**Screening of crystals of space group R3m for a target effective hole mass**

Among 13 crystals of space group R3m, a crystal with an effective hole mass of 0.59 mₑ, within 0.04 mₑ, was sought. The effective hole mass was calculated for one candidate at a time with mBJ in VASP. All crystal structures were relaxed beforehand with PBE.

The candidates and their minimum direct gaps, as obtained in earlier calculations, are as follows.

```
candidate   minimum direct gap (eV)
Al2AsP                         2.85
Mg2Zn3O5                       3.10
LiGaS2                         2.80
InAlN2                         1.34
ZnHgTeSe                       0.48
KNbS3                          1.73
GaInN2                         1.04
Li2AlGaGe2                     0.49
GeTe                           0.80
GaInP2                         1.50
ZrSnPb2O6                      3.89
Sc2AlGaN4                      2.33
KNbSe3                         0.94
```

For crystals of space group R3m, earlier results indicate that the effective hole mass tends to be larger when the minimum direct gap is larger. This was used to select the next candidate. Starting with ZrSnPb2O6, the effective hole mass comes out as 1.10 mₑ. The result is too high. The next candidate, LiGaS2, has a smaller minimum direct gap (2.80 eV) and gives 0.75 mₑ. Linear estimate: a minimum direct gap of about 2.30 eV. Nearest remaining candidate: Sc2AlGaN4, with 2.33 eV. Result: 0.84 mₑ. Against the rule of thumb, Sc2AlGaN4 lies further from the target. Other factors than the minimum direct gap evidently matter. The search continues. Since the value exceeds the target, KNbS3 was taken next because of its smaller minimum direct gap of 1.73 eV. The result is 0.78 mₑ. To lower the result, a candidate with a smaller minimum direct gap was selected: InAlN2, with 1.34 eV. It gives 0.61 mₑ. The result matches the target of 0.59 mₑ within the tolerance, so this is the crystal sought.